Selecting among indium-doped crystals by substitution energy

The aim is to find, among 11 indium-doped crystals, a crystal whose substitution energy comes to 2.722 eV within 0.100 eV. The substitution energy of one candidate at a time is calculated with SevenNet-0 in SevenNet 0.13.0.

Values of the distance to the site's neighbours for all candidates, taken from earlier calculations, appear in the following table.

```
candidate  crystal structure                                                             defect  mean distance to neighbours (Å)
Al2SiO5                 Pnma                                         In-doped, cell of 32 atoms                            2.003
AlCu                 WC type                                         In-doped, cell of 36 atoms                            2.876
TaNbAl6                 C2/m                                         In-doped, cell of 48 atoms                            2.905
SiGe4Sn5                 R3m                                         In-doped, cell of 30 atoms                            2.784
Si3Ge                   P3m1                                         In-doped, cell of 64 atoms                            2.570
PdTe               NiAs type                                         In-doped, cell of 32 atoms                            3.023
Li5Tl2                  R-3m                                         In-doped, cell of 28 atoms                            3.062
Sr3CrN3               P6_3/m                                         In-doped, cell of 28 atoms                            2.162
Al2CdTe4                 I-4                                         In-doped, cell of 35 atoms                            2.892
Al4Co3Rh               Im-3m                                         In-doped, cell of 32 atoms                            2.613
SiGe5                   Imm2  In-doped, +1% biaxial strain in the (001) plane, cell of 30 atoms                            2.602
```

Among indium-doped crystals, earlier results indicate that a larger distance to the site's neighbours mostly goes with a lower substitution energy, so the search was steered by the distance to the site's neighbours of each candidate. The search starts with In-doped Al2CdTe4, whose substitution energy comes out at 0.356 eV. To bring the value up, the search turns to In-doped Sr3CrN3, which has a smaller distance to the site's neighbours of 2.162 Å. Its result is 2.666 eV. With this the search ended, since this crystal meets the target of 2.722 eV, after two runs in total.